Calculations with PBEsol in Quantum ESPRESSO serve to determine the strain along [010] under uniaxial stress at which AlGaIn2S5O (Cm) reaches a minimum direct gap of 0.68 eV, within 0.01 eV. Calculations can be carried out only at the following settings: -3.6, -2.4, -1.2 and 0 %.

Starting at −2.4 %, the result is 0.56 eV. Since the value is too low and a single run gives no direction, a second run follows at −3.6 %, giving 0.46 eV. From a linear estimate through the last two runs, the target lies near −1.0 %. The run at −1.2 %, the closest available, gives 0.64 eV. Right direction, but not far enough yet. At 0 %, further along, the result is 0.71 eV. None of the available settings gives a result within the tolerance. The target of 0.68 eV falls between the results of the neighbouring settings −1.2 % and 0 %. 0 % is the closer of the two, with 0.71 eV, and a straight line between both results meets the target at about −0.5 %.